Among 13 crystals of space group R3, we look for one with a band gap of 1.415 eV ± 0.200 eV. Candidates are calculated one by one with WC in SIESTA 5.4.2. Earlier calculations give the formation energy of each candidate:

```
candidate   formation energy (eV/atom)
HfZn2GeO6                      -2.1550
ScGaBi2O6                      -2.0149
Y2ScAlO6                       -3.5908
HfZn2SnO6                      -2.1586
HfZn2SiO6                      -2.4727
ScAlGaInS6                     -1.0996
Zn4CdSnO6                      -1.4478
Li2TaNbO6                      -2.8540
TiFe2BiO6                      -1.7565
KNaNb2O6                       -2.6414
Al3GaSe6                       -0.7856
Lu2ScAlO6                      -3.5773
La5YO9                         -3.5880
```

In earlier results on crystals of space group R3, the band gap was mostly smaller for those with a higher formation energy. This trend guides the choice.

The first candidate is Y2ScAlO6, with a band gap of 4.567 eV.

This is too high, so the next candidate has a higher formation energy: Zn4CdSnO6, at -1.4478 eV/atom. It gives 1.506 eV.

This is the crystal the search was looking for. It took two runs.